We want a crystal with a minimum direct gap of 3.39 eV, to within 0.10 eV, from a list of 16 crystals that contain nitrogen. The calculations, with PBEsol in VASP, go one candidate at a time.

The following table shows the mean atomic mass of each candidate, a property available before the search begins.

```
candidate            mean atomic mass (u)
YSc3Ga3In2N9 (P31m)                 43.81
Sc4GaIn3N8 (Pm)                     44.13
MoN2 (P6_3/mmc)                     41.32
YAl2InN4 (C2/m)                     39.21
B6PN5 (P31m)                        13.82
Ga3In2N5 (R-3m)                     50.88
HfTiN2O (Cm)                        54.07
ScGaIn2N4 (I-4)                     50.04
Sc3Al2BN6 (Cm)                      23.64
YScAl2N4 (P2/m)                     30.48
CuCSN (P6_3mc)                      30.41
AlGa4N5 (I-4m2)                     37.59
Ga2B3N5 (Cm)                        24.19
ScAl6GaN8 (C2/m)                    24.29
Al3In2B3N8 (Pm)                     28.44
SiGe2Sn3N8 (Pm)                     45.82
```

In earlier results for crystals that contain nitrogen, the mean atomic mass and the minimum direct gap have mostly moved in opposite directions, so that a higher mean atomic mass meant a smaller minimum direct gap. The search follows this trend. The calculation for Sc4GaIn3N8, the first candidate, gives 1.22 eV. The last result lies below the target, which calls for a lower mean atomic mass. The candidate B6PN5, at 13.82 u, yields 3.39 eV. This result is within the tolerance, and so this crystal is the answer to the search.